**The minimum optical phonon frequency of NaNO2 (Imm2) as a function of strain along [001] under uniaxial stress**

The question considered here is the strain along [001] under uniaxial stress at which NaNO2 (Imm2) attains a minimum optical phonon frequency of 147.1 cm⁻¹, with a tolerance of 0.7 cm⁻¹. Calculations with BLYP+D3(BJ), carried out in SIESTA, are used to answer it. Calculations are available only at -1.6, -0.8, 0, +0.8 and +1.6 %.

At +0.8 %, the starting point, the calculation gives 150.0 cm⁻¹. This is above the target. As a single run does not show which direction to take, a second run is made at 0 %. It gives 152.1 cm⁻¹. On a linear estimate from the last two points, the target would be met at about +1.90 %. A run at +1.6 %, the nearest setting available, gives 147.0 cm⁻¹. The result meets the target of 147.1 cm⁻¹ within the tolerance, so the search stops after three runs.